### Tuning the band gap of GaTlSe2 (I4/mcm) through the thickness of a film with (100) faces

The target is a band gap of 0.78 eV for GaTlSe2 (I4/mcm). A deviation of up to 0.01 eV is acceptable. We change the thickness of a film with (100) faces and calculate with LDA in GPAW 26.7.0. All structures had been relaxed in advance. That relaxation used r2SCAN, a different method. Keep in mind that only a few settings are available. They are 4, 8, 11.9 and 15.9 Å.

At 15.9 Å, the first calculation yields 0.57 eV. A result that is too low at the outermost setting leaves only one direction open. The subsequent run therefore used 8 Å, for which the value was 0.78 eV. This result is within the tolerance. No more runs are needed.